The aim of this numerical experiment is to find the biaxial strain in the (001) plane at which the density of AlCuTe2 (I-42d) reaches 5.46 g/cm³, within 0.01 g/cm³, using PET-OMAD-S calculations in UPET. Runs are available at -3, -1.5, 0, +1.5 and +3 % and at no other setting.

Starting at 0 %, we obtain 5.32 g/cm³.

As the current result is too low and stretching a crystal usually lowers its density, the search continues on the side this indicates, with -1.5 %. That run gives 5.38 g/cm³.

From a straight line through the last two points, the target should lie at about -3.5 %. The closest setting that can be used is -3 %, which yields 5.45 g/cm³.

The result therefore agrees with the target of 5.46 g/cm³ within the tolerance, and no further runs are needed.